At which share of Te replaced by Se does Te (P3_121) have a lattice parameter a of 7.0323 Å, within 0.0060 Å? This is determined with PBEsol calculations in GPAW 26.7.0. Calculations can be set up at 0, 16.7, 66.7, 83.3 and 100 % and at no other settings.

A first calculation at 0 % yields 7.4340 Å. The first run already used a setting at the end of the range, and its value came out too high. That leaves only the settings on one side of it, so the next run uses 66.7 %. It gives 7.0306 Å.

This is close enough to 7.0323 Å. The search is complete. Exactly 7.0323 Å corresponds to roughly 66.4 %, by interpolation between the runs.